Calculations with PET-MAD-S 1.6 in UPET 0.3.1 are made, candidate by candidate, to find which of 10 crystals of space group P4/mmm reaches a density of 10.721 g/cm³ within 0.400 g/cm³. For every candidate, the mean atomic mass is available in advance, as listed here.

```
candidate  mean atomic mass (u)
AlCuPt2                  120.17
Ga2Ru                     80.17
LiAgCl2                   46.43
AlPbS2F                   63.46
ZrTaCN                    74.55
Ga2Pt                    111.51
InPt6P                   164.53
YSc2GaN4                  38.07
Sr2ScTaO6                 49.71
BaSrTa2O6                 68.28
```

Among crystals of space group P4/mmm, a higher mean atomic mass has mostly gone with a higher density in earlier results. The choice of candidate is guided by this.

A value of 6.219 g/cm³ is calculated for the first candidate, Sr2ScTaO6. With the result too low, Ga2Ru is calculated next, as its mean atomic mass of 80.17 u is higher. The value obtained is 7.929 g/cm³. A straight line through the last two results puts the target at a mean atomic mass of about 129.90 u. Of the remaining candidates, AlCuPt2 comes nearest (120.17 u) and gives 14.395 g/cm³. A straight-line estimate through the last two results gives a mean atomic mass of about 97.44 u. The nearest remaining candidate, Ga2Pt at 111.51 u, yields 10.990 g/cm³. The target of 10.721 g/cm³ is met, so this is the crystal that was looked for.